### Selecting a crystal from the crystals that contain iridium by its density of states near the Fermi level

Among 13 crystals that contain iridium, we searched for one with a density of states near the Fermi level of 0.53 states/eV per atom, within 0.03 states/eV per atom, calculating one candidate at a time with Quantum ESPRESSO at the PBE level.

The table below gives the known mean atomic mass for all candidates.

```
candidate      structure  mean atomic mass (u)
LaIr3B2           P6/mmm                122.86
La2Pd3IrPb4         P4mm                161.81
IrO2            fluorite                 74.74
Nb3Ir              Pm-3n                117.73
MnIr3N             Pm-3m                129.12
CaIr2        cubic Laves                141.51
Sr2IrO4           I4/mmm                 61.64
MgIr3N             Pm-3m                122.99
Fe5Rh4Ir            P4/m                 88.31
IrRu           CsCl type                146.64
MgIrAs2              R3m                 91.59
PtIr                C2/m                193.65
CoIrRu              Imm2                117.41
```

Since earlier results for crystals that contain iridium show that a higher mean atomic mass mostly goes with a higher density of states near the Fermi level, the candidates are chosen with this in mind. Calculated first, Fe5Rh4Ir has a density of states near the Fermi level of 0.97 states/eV per atom. Being too high, this led us to a candidate with a lower mean atomic mass, namely Sr2IrO4 (61.64 u), for which the calculation gives 0.55 states/eV per atom. This matches the target of 0.53 states/eV per atom within the tolerance, so this crystal is the one in question.